Out of 8 crystals with the cubic perovskite structure, we want the one with an effective electron mass of 0.15 mₑ, within 0.01 mₑ. Candidates are calculated in turn with WC, using FLEUR MaX-R8.1. Structure relaxation was done first, with PBEsol, and the values here build on those structures.

For each candidate, the minimum direct gap is already known from earlier calculations, as listed here.

```
candidate  minimum direct gap (eV)
CsMgF3                       6.895
CaTiO3                       2.328
KPbCl3                       1.834
MgTiO3                       2.312
RbCdBr3                      1.232
KSnF3                        1.544
RbSnF3                       1.506
RbCaBr3                      4.391
```

The choice follows a trend seen for crystals with the cubic perovskite structure. Earlier results show that a larger minimum direct gap mostly comes with a larger effective electron mass.

We start with KSnF3: 0.39 mₑ. Too high. We move to a smaller minimum direct gap and take RbCdBr3, with 1.232 eV, which gives 0.15 mₑ. That matches the target 0.15 mₑ within the tolerance, so this is the crystal we wanted.